### Exercise: screening crystals of three elements by band gap

Among 12 crystals of three elements, one with a band gap of 1.779 eV, within 0.200 eV, is to be found. Candidates are calculated one by one with SCAN in VASP 6.6.1. A relaxation with PBE preceded these calculations and provided the crystal structures.

We already know the mean atomic mass of all candidates:

<table>
<tr><th>candidate</th><th>structure</th><th>mean atomic mass (u)</th></tr>
<tr><td>Mo4P2C</td><td>P-62m</td><td>65.4</td></tr>
<tr><td>TaSbO5</td><td>Cmcm</td><td>54.7</td></tr>
<tr><td>Mg4TeSe3</td><td>R3m</td><td>57.7</td></tr>
<tr><td>B2PN</td><td>R3m</td><td>16.7</td></tr>
<tr><td>Ga3InO6</td><td>R3</td><td>42.0</td></tr>
<tr><td>YAl3P4</td><td>Cm</td><td>36.7</td></tr>
<tr><td>Hg2PBr</td><td>P3m1</td><td>128.0</td></tr>
<tr><td>Al3NiRu</td><td>I4mm</td><td>48.1</td></tr>
<tr><td>Al3GaO6</td><td>R-3</td><td>24.7</td></tr>
<tr><td>GePbBi2</td><td>P3m1</td><td>174.4</td></tr>
<tr><td>Si2N2O</td><td>Cmc2_1</td><td>20.0</td></tr>
<tr><td>GaPO4</td><td>C222_1</td><td>27.4</td></tr>
</table>

Earlier calculations on crystals of three elements show that the band gap mostly decreases as the mean atomic mass increases. This rule, which we apply only to crystals of three elements, guides the choice.

For the first candidate, Al3GaO6, we obtain a band gap of 5.329 eV. Too high. We therefore choose Hg2PBr, whose mean atomic mass is higher (128.0 u), and find 0.000 eV. Too low. We therefore choose Mo4P2C, whose mean atomic mass is lower (65.4 u), and find 0.000 eV. The value falls short, which points to a crystal with a lower mean atomic mass. For YAl3P4 (mean atomic mass 36.7 u) the calculation yields 1.916 eV. The result fits the target of 1.779 eV, so this is the crystal we wanted. In all, the search took four runs.